We searched 12 crystals that contain silicon for one with a volume per atom of 12.37 Å³, to within 0.70 Å³. Candidates were calculated one after the other with PBE in the unnamed plane-wave code.

The table below lists the mean atomic mass of each candidate, which is already known.

| candidate | structure | mean atomic mass (u) |
|---|---|---|
| Si2I | Pnnm | 61.02 |
| TaSi2 | P-6m2 | 79.04 |
| NiSi | WC type | 43.39 |
| Si6As | Immm | 34.78 |
| Si3Cl2 | P6/mmm | 31.03 |
| Si5P | Cmmm | 28.57 |
| Si3C4 | P4mm | 18.90 |
| SiB2 | Cmmm | 16.57 |
| Si2Sn5 | P4mm | 92.82 |
| Si2F | P6/mmm | 25.06 |
| GaCu6Si | P1 | 59.89 |
| Ba3Si2 | P-3m1 | 93.63 |

For crystals that contain silicon, earlier results indicate that the volume per atom is mostly larger where the mean atomic mass is higher. The choice of candidates follows this trend. We started with TaSi2, which gives 16.40 Å³. The value lies above the target. A crystal with a lower mean atomic mass is therefore next: Si2I, whose mean atomic mass is 61.02 u. It gives 26.14 Å³. The rule of thumb fails for Si2I, whose result lies further from the target. The mean atomic mass alone does not determine the outcome, so we proceed with further candidates. Since the result is too high, we moved to a lower mean atomic mass and calculated SiB2 (16.57 u), obtaining 12.04 Å³. The calculation for SiB2 gives 12.04 Å³, which is close enough to 12.37 Å³. This took three runs in all.